## Searching among crystals of space group P4/mmm that contain carbon for a target Debye temperature

Among 9 crystals of space group P4/mmm that contain carbon, we search for one with a Debye temperature of 663.9 K within 10.0 K, calculating each candidate separately with MACE-MPA-0 in MACE 0.3.16. Below, the table lists the mean atomic mass of each candidate, which is already known.

\begin{tabular}{lr}
\hline
candidate & mean atomic mass (u) \\
\hline
ZrVSiC & 46 \\
HfCrCN & 64 \\
ZrTaSiC & 78 \\
TiTaSiC & 67 \\
Zr2CN & 52 \\
ZrHfC2 & 73 \\
MgNbC2 & 35 \\
TiNbC2 & 41 \\
HfTaSiC & 100 \\
\hline
\end{tabular}

The choice was guided by earlier results for crystals of space group P4/mmm that contain carbon, among which those with a higher mean atomic mass mostly have a lower Debye temperature.

The first calculation, for ZrVSiC, gives 474.4 K.

Too low, so a crystal with a lower mean atomic mass is tried: MgNbC2, at 35 u, which gives 659.0 K.

This crystal is therefore the one the search was looking for.